### Searching crystals of space group Pm-3n for a target Debye temperature

The aim is to find, among 13 crystals of space group Pm-3n, one with a Debye temperature of 422.28 K to within 9.00 K. Each candidate was calculated in turn with r2SCAN in the unnamed plane-wave code.

The table gives the mean nearest-neighbour distance of each candidate, taken from earlier calculations.

```
candidate  mean nearest-neighbour distance (Å)
Nb3Ir                                   2.6513
Nb3Si                                   2.6242
Zr3Al                                   2.8535
Fe3As                                   2.3810
Ta3Si                                   2.6242
Mo3Ge                                   2.5402
Nb3Sb                                   2.7182
Hf3Ge                                   2.7877
Mo3Si                                   2.5146
AlW3                                    2.5590
V3Si                                    2.4076
V3Ni                                    2.3861
Cr3Si                                   2.3060
```

Going by earlier results for crystals of space group Pm-3n, candidates with a larger mean nearest-neighbour distance should mostly have a lower Debye temperature, so the choice is made on that basis.

We began with Zr3Al, which gives 352.80 K. The result is below the target, so we moved to Hf3Ge, whose mean nearest-neighbour distance is smaller at 2.7877 Å. It gives 246.26 K. The result for Hf3Ge moved away from the target, against the rule of thumb, so the mean nearest-neighbour distance is not all that counts. The search continues. Since the value falls short, we chose AlW3, with a smaller mean nearest-neighbour distance of 2.5590 Å, and obtained 419.52 K. So this is the one, and the search is complete after three runs.